I searched 12 crystals that contain magnesium for one with a band gap of 0.92 eV, allowing 0.08 eV either way. The band gap of each candidate came from a separate PBEsol+D3(BJ) calculation in SIESTA 5.4.2.

Previous calculations provide the volume per atom of all candidates, as follows:

| candidate | structure | volume per atom (Å³) |
|---|---|---|
| KMgAs | P4/nmm | 24.9 |
| Mg2SeS | R-3m | 18.4 |
| Mg2Hg2Se3S | Fmm2 | 26.3 |
| Mg2ZnCdO4 | Cm | 12.7 |
| MgCO3 | R-3c | 9.2 |
| MgCdS2 | P3m1 | 23.0 |
| MgZnO2 | Cm | 11.7 |
| MgCd3S4 | P-43m | 23.9 |
| MgPbP2 | I-42d | 25.9 |
| Mg3ZnO4 | P-43m | 11.9 |
| MgGeO3 | R-3c | 10.6 |
| MgBeSe2 | P6_3mc | 20.8 |

For crystals that contain magnesium, earlier results suggest a trend: the volume per atom and the band gap tend to move in opposite directions, so those with a larger volume per atom mostly have a smaller band gap. This guides which one to pick. I started with MgCO3, which gives 4.94 eV. That is too high, so the next candidate should have a larger volume per atom: Mg2Hg2Se3S, with a volume per atom of 26.3 Å³. It gives 0.91 eV. This is close enough to the target of 0.92 eV, so the search ends here, after two runs.